The question here is at which biaxial strain in the (001) plane the density of MnCl2 (R-3m) reaches 3.09 g/cm³, within 0.01 g/cm³, and we answer it with rev-vdW-DF2 calculations in VASP. Runs are only possible at the following settings: -1.2, 0, +1.2 and +2.4 %.

At 0 %, the first calculation yields 3.13 g/cm³.

Our current value is too high. Physics points the way here: stretching a crystal usually lowers its density. Following that, we moved to +1.2 % and obtained 3.09 g/cm³.

With that, the result sits within the tolerance of the target, and the search closes after two runs.